To identify which of 16 crystals that contain indium has a band gap of 0.261 eV, within 0.060 eV, candidates are calculated singly with PBEsol in Quantum ESPRESSO. The formation energy of each candidate is known from earlier calculations and is listed below.

<table>
<tr><th>candidate</th><th>structure</th><th>formation energy (eV/atom)</th></tr>
<tr><td>Y2Al2In3N7</td><td>R3m</td><td>-0.716</td></tr>
<tr><td>Ga2InP3</td><td>I-4m2</td><td>-0.320</td></tr>
<tr><td>In2O3</td><td>R3m</td><td>-1.586</td></tr>
<tr><td>InPO4</td><td>P3_121</td><td>-2.032</td></tr>
<tr><td>LiInC</td><td>P6_3/mmc</td><td>0.671</td></tr>
<tr><td>KBaInP2</td><td>P-4m2</td><td>-0.290</td></tr>
<tr><td>Ga3InCd2O8</td><td>R-3m</td><td>-1.662</td></tr>
<tr><td>Ga2InSb3</td><td>R3</td><td>-0.084</td></tr>
<tr><td>Al3Ga3InSb7</td><td>Cm</td><td>-0.111</td></tr>
<tr><td>Ga2InSb2As</td><td>P3m1</td><td>-0.106</td></tr>
<tr><td>Sc4Al2GaInN8</td><td>Cmmm</td><td>-1.296</td></tr>
<tr><td>Ga5InSbAs5</td><td>P3m1</td><td>-0.239</td></tr>
<tr><td>Ga2InSbP2</td><td>Imm2</td><td>-0.204</td></tr>
<tr><td>In7Sb3P4</td><td>R3m</td><td>-0.097</td></tr>
<tr><td>LiIn2AgS4</td><td>I-4</td><td>-0.700</td></tr>
<tr><td>InAg3</td><td>Cmmm</td><td>0.071</td></tr>
</table>

Earlier results for crystals that contain indium show that a higher formation energy mostly comes with a smaller band gap. This trend guides the choice of candidates.

1. First, InPO4 is calculated. Its band gap is 3.154 eV.
2. With the result too high, the search turns to a higher formation energy. LiInC, with 0.671 eV/atom, gives 0.273 eV.

The search ends here, since this crystal meets the target within the tolerance.